Solution: choosing among films that contain aluminium by ionisation energy

Here the candidates are 15 films that contain aluminium, and the target is an ionisation energy of 5.9 eV within 0.1 eV. We compute it with PBE+D4 in CP2K for one crystal at a time. We did not relax the structures again, since they had already been relaxed with PBE. From earlier calculations we have the following values of band gap for the candidates.

| candidate | crystal structure | film | band gap (eV) |
|---|---|---|---|
| Al4SbAsP2(010) | Cm | 10.1 Å | 0.711 |
| Al3AsN2(100) | – | 10 Å, As at the surface | 1.326 |
| Al2O3(10-11) | R-3c | 6.0 Å | 4.774 |
| AlGaO3(0001) | R-3 | 8.9 Å | 3.482 |
| AlIn2N3(100) | Cmc2_1 | 15.4 Å | 0.796 |
| AlGa3SbAs3(11-20) | P3m1 | 8.3 Å | 1.165 |
| AlAs(110) | zinc blende | 22.3 Å | 0.999 |
| Al9SbAs2N6(100) | – | 10 Å, Sb at the surface | 1.315 |
| Al5As3P2(11-20) | R3m | 8.0 Å | 1.274 |
| AlHO2(110) | Pnma | 4.1 Å | 3.964 |
| AlGa2As3(11-20) | P3m1 | 10.2 Å | 0.861 |
| Al2InAs2P(100) | Imm2 | 8.2 Å | 1.268 |
| Al4InAs2P3(010) | Cm | 4.0 Å | 2.084 |
| Al2CS(11-20) | R-3m | 6.4 Å | 0.473 |
| Al8BiSbAs4P2(11-20) | – | 8 Å, Bi at the surface | 0.934 |

Earlier results for films that contain aluminium show that those with a larger band gap mostly have a higher ionisation energy. We use this to decide which candidate to try next.

The first calculation, for AlIn2N3(100), gives 5.2 eV. With the value too low, the next choice is Al4InAs2P3(010), which has a larger band gap of 2.084 eV and gives 5.9 eV. That makes it the crystal we set out to find.